A minimum direct gap of 2.8 eV, to within 0.1 eV, is sought among 10 crystals that contain zinc. One candidate at a time is calculated with PBE in VASP 6.6.1.

The table below lists the candidates together with their volume per atom, as obtained in earlier calculations.

| candidate | structure | volume per atom (Å³) |
|---|---|---|
| ZrZn4Si2GeN8 | P1 | 11.7 |
| CdZnS2 | R3m | 23.1 |
| Mg3ZnSi2O8 | R-3m | 9.7 |
| Zn5SnS6 | P3m1 | 21.9 |
| ZnIn2Te4 | I-4 | 35.2 |
| CaZn3Te4 | Amm2 | 34.8 |
| Zn3Se2S | Imm2 | 22.4 |
| ZnCdSn2O4 | Pm | 16.9 |
| ZnCd3Te3Se | R3m | 32.9 |
| ZnCd2Se2S | I-4m2 | 26.4 |

Among crystals that contain zinc, those with a larger volume per atom have mostly been found to have a smaller minimum direct gap. The choice is guided accordingly.

A first calculation is made for ZnIn2Te4, giving 0.8 eV. Too low a value calls for a smaller volume per atom, and ZnCdSn2O4, with 16.9 Å³, is calculated next, yielding 0.9 eV. As the value lies below the target, Mg3ZnSi2O8 is selected, having a smaller volume per atom of 9.7 Å³. It gives 3.5 eV. A straight line through the last two results puts the target at a volume per atom of about 11.6 Å³. Of the candidates left, ZrZn4Si2GeN8 comes nearest, at 11.7 Å³. It gives 2.7 eV. The crystal looked for is thus identified, its result matching the target of 2.8 eV.